### Mean nearest-neighbour distance of Ba2TaInO6 (P4/mmm) as a function of biaxial strain in the (110) plane

Which biaxial strain in the (110) plane brings the mean nearest-neighbour distance of Ba2TaInO6 (P4/mmm) to 2.1696 Å? We accept results within 0.0005 Å. Each run is done with VASP at the PBEsol level. Only the settings -1.5, -1, -0.5 and 0 % are available for runs.

At 0 %, the first calculation gives 2.1803 Å. The search stands at a value that is too high. It is known that stretching a crystal usually moves its atoms apart. Following that, the next setting is -0.5 %. It gives 2.1767 Å.

A linear estimate from the last two points puts the target near -1.49 %. We run -1.5 %, the closest setting. It gives 2.1695 Å. This matches 2.1696 Å within the tolerance. No further runs are needed.